## Setting the density of Mo4Te3Se5 (P3m1) by variation of biaxial strain in the (0001) plane

A search was made for the biaxial strain in the (0001) plane that brought the density of Mo4Te3Se5 (P3m1) to 7.28 g/cm³, within 0.02 g/cm³, using calculations with PET-OMat-S+D3(BJ) in UPET. Only the settings 0, +1.2, +2.4 and +3.6 % were accessible to the calculations.

The search began at +1.2 %, where the result was 7.41 g/cm³.

The current value was too high, and because stretching a crystal usually lowers its density, the search turned to the side this implied. At +2.4 % the result was 7.29 g/cm³.

The value was within the tolerance, so the search concluded after two runs.